This search looks for the strain along [100] under uniaxial stress that brings the mean nearest-neighbour distance of Ga2In2AsN3 (Pm) to 2.083 Å within 0.001 Å. All runs use PBE in VASP 6.6.1. The available settings were limited to -1.5, -0.75, 0, +0.75 and +1.5 %.

A first run is made at 0 % and gives 2.079 Å.

With the value too low, the choice of the next setting follows from the fact that stretching a crystal usually moves its atoms apart. It is +1.5 %, with a result of 2.086 Å.

Linear estimation from the last two runs gives about +0.86 %. At +0.75 %, the closest setting available, the result is 2.083 Å.

That result lies close enough to 2.083 Å, so no further run is needed.